### Tuning the density of GeSe (rock salt) by pressure

The question is: what pressure brings the density of GeSe (rock salt) to 5.82 g/cm³, to within 0.01 g/cm³? The calculations use TPSS in VASP 6.6.1. For this question, the set of allowed settings is fixed: 0, 0.5, 1 and 2 GPa.

The first run, at 0 GPa, gives 5.78 g/cm³. The next run uses 1 GPa and gives 5.86 g/cm³. This choice follows from two facts: the value so far is too low, and pressure raises the density.

A linear estimate from the last two runs puts the target near 0.50 GPa. We use the closest available setting, 0.5 GPa. It gives 5.82 g/cm³. This lies within the tolerance around the target, and the search is complete after three runs.